Among 17 crystals of four elements, I look for one whose minimum direct gap is 1.541 eV within 0.100 eV. Each candidate gets its own r2SCAN calculation in GPAW 26.7.0. For every candidate, the mean atomic mass is known in advance and given below.

| candidate | mean atomic mass (u) |
|---|---|
| BaMgS2O7 (Ama2) | 31 |
| Zn3CdSe2S2 (Cmm2) | 66 |
| Ba3SrSn2O8 (Amm2) | 62 |
| ScNb2AlO8 (Cm) | 32 |
| ZrSi2GeO8 (P3m1) | 29 |
| MgAg2GeSe4 (I-42m) | 79 |
| ScInCu2O4 (C2/m) | 44 |
| ZnCd2HgSe4 (P3m1) | 101 |
| Y2CdP2Br2 (R3m) | 73 |
| ZnCd3Se2S2 (P3m1) | 78 |
| SrLi4Se2Br2 (P4/mmm) | 48 |
| AlGa2SbAs2 (I-4m2) | 73 |
| BaSrTi2O6 (Cm) | 42 |
| HgPbSeS (P3m1) | 130 |
| SrTe2C2N2 (C2/c) | 56 |
| Hf2SiGeO8 (Cmm2) | 49 |
| ZnCd3SeS3 (Pm) | 72 |

The choice follows what earlier results show for crystals of four elements, namely that the minimum direct gap tends to fall as the mean atomic mass rises. The first candidate is HgPbSeS, with a minimum direct gap of 0.979 eV. The result is below the target. Next is ZnCd2HgSe4, with a lower mean atomic mass of 101 u, which gives 0.587 eV. The result for ZnCd2HgSe4 moved away from the target, against the rule of thumb, so the mean atomic mass is not all that counts. I continue the search. Since the result falls short of the target, MgAg2GeSe4 is chosen next for its lower mean atomic mass of 79 u. Its value is 0.576 eV. The rule of thumb fails for MgAg2GeSe4: its result is further from the target. So the mean atomic mass does not settle it, and I keep searching. Since the value falls short, we look for a lower mean atomic mass. Ba3SrSn2O8 has 62 u, and its result is 3.442 eV. That is too high, so I take a crystal with a higher mean atomic mass next: ZnCd3Se2S2, whose mean atomic mass is 78 u. It gives 1.153 eV. That is too low, so I take a crystal with a lower mean atomic mass next: ZnCd3SeS3, whose mean atomic mass is 72 u. It gives 1.618 eV. That matches the target of 1.541 eV within the tolerance, and I stop after six runs.